Calculations with PBEsol, run in Quantum ESPRESSO 7.5, are used to find the pressure at which Ni3PdGe4 (Pm) has a lattice parameter a of 5.3770 Å to within 0.0060 Å. Calculations are restricted to 0, 5, 10 and 15 GPa, with no values in between.

Starting at 0 GPa gives 5.4223 Å. Because pressure usually shortens the lattice parameters, a value that is too high points towards 5 GPa. That setting yields 5.3798 Å. That meets the target of 5.3770 Å within the tolerance, and the search stops after two runs.